Using the strain along [001] under uniaxial stress to reach a target band gap for TaBiO4 (I4_1/amd)

Suppose we need the band gap of TaBiO4 (I4_1/amd) to be 2.77 eV, to within 0.01 eV. At which strain along [001] under uniaxial stress does that happen? Calculations with LDA in SIESTA can tell us. As a preparation step, all crystal structures were relaxed with PBEsol. Before you choose, check which settings are available. The calculations exist only for -3, -2, -1 and 0 %.

To begin, a run at 0 % yields 2.74 eV.

At this point the search has one direction open: the first run used an end setting and its value was too low. So −2 % is next, and it gives 2.80 eV.

From the last two runs, a linear estimate puts the target at roughly −1.0 %. We take −1 %, the nearest available setting, and obtain 2.77 eV.

Here the result matches the target of 2.77 eV within the tolerance, and the search ends.